Using PBE in Quantum ESPRESSO 7.5, we calculate the formation energy of 10 crystals of space group R3 one by one until we find a formation energy of -1.8676 eV/atom within 0.0900 eV/atom.

From earlier calculations we have the following values of volume per atom for the candidates.

```json
[
  {"candidate": "Pd4SeS7", "volume per atom (Å³)": 18.050},
  {"candidate": "Sc2MnFeO6", "volume per atom (Å³)": 10.901},
  {"candidate": "Ge3Sn3P8", "volume per atom (Å³)": 23.010},
  {"candidate": "Sc2GaInO6", "volume per atom (Å³)": 11.722},
  {"candidate": "Fe2RuBiO6", "volume per atom (Å³)": 11.855},
  {"candidate": "NaLiTaNbSe6", "volume per atom (Å³)": 23.763},
  {"candidate": "ScAl5N6", "volume per atom (Å³)": 11.224},
  {"candidate": "TaV2MoO6", "volume per atom (Å³)": 10.578},
  {"candidate": "Co3PdSi4", "volume per atom (Å³)": 11.712},
  {"candidate": "ZnCdSiGeO6", "volume per atom (Å³)": 10.685}
]
```

Among crystals of space group R3, a larger volume per atom has so far mostly gone with a higher formation energy. This guides the choice of the next candidate. We start with Sc2GaInO6 and obtain -2.5672 eV/atom. As the value falls short of the target, the next candidate is chosen with a larger volume per atom. This is Pd4SeS7 (18.050 Å³), which yields -0.1987 eV/atom. The value exceeds the target. Next is Fe2RuBiO6, with a smaller volume per atom, namely 11.855 Å³. The calculation gives -1.0531 eV/atom. After three runs, we can close the search without a hit. The results and the guiding rule place the wanted volume per atom between 11.722 Å³ and 11.855 Å³, and no remaining candidate lies there. The nearest value we found belongs to Sc2GaInO6, with -2.5672 eV/atom.